At which share of Te replaced by S does the volume per atom of ZrVTe8 (P422) come to 28.796 Å³, within 0.500 Å³? We answer this with PBEsol runs in VASP. The only settings we can calculate are 0, 62.5, 87.5 and 100 %.

We start at 62.5 % and get 22.055 Å³.

Too low so far, and the direction is unclear from a single run. We add a run at 0 %: 28.510 Å³.

That lies close enough to 28.796 Å³, and the search ends after two runs.